Which of 11 crystals that contain niobium has a density of states near the Fermi level of 0.249 states/eV per atom, to within 0.030 states/eV per atom? Candidates are calculated one after another with r2SCAN+SOC in the unnamed code. Earlier calculations provide the mean nearest-neighbour distance for every candidate, as given in the following table.

| candidate | structure | mean nearest-neighbour distance (Å) |
|---|---|---|
| Nb3MoN4 | Pmm2 | 2.19 |
| Nb3W | Fm-3m | 2.82 |
| TiNbSi2Ge2 | F222 | 2.58 |
| NbMoSi | Fmmm | 2.57 |
| Nb2V | I4/mmm | 2.74 |
| TaNbP2 | Pmma | 2.53 |
| TiNbAl4 | Amm2 | 2.71 |
| NbMo | R-3m | 2.73 |
| TaNb4C2N3 | P-6m2 | 2.22 |
| NbV2C | Cmcm | 2.25 |
| ZrNb2CN2 | P3m1 | 2.23 |

Previous results for crystals that contain niobium suggest that the density of states near the Fermi level is mostly higher when the mean nearest-neighbour distance is larger, and the candidates are chosen accordingly.

Calculated first, Nb3W gives a density of states near the Fermi level of 1.077 states/eV per atom.

That is too high, so the next candidate has a smaller mean nearest-neighbour distance: ZrNb2CN2, at 2.23 Å. It gives 0.426 states/eV per atom.

Too high, so Nb3MoN4 is tried next, with a smaller mean nearest-neighbour distance of 2.19 Å. Its result is 0.240 states/eV per atom.

This is close enough to the target of 0.249 states/eV per atom, and the search concludes with this crystal after three runs.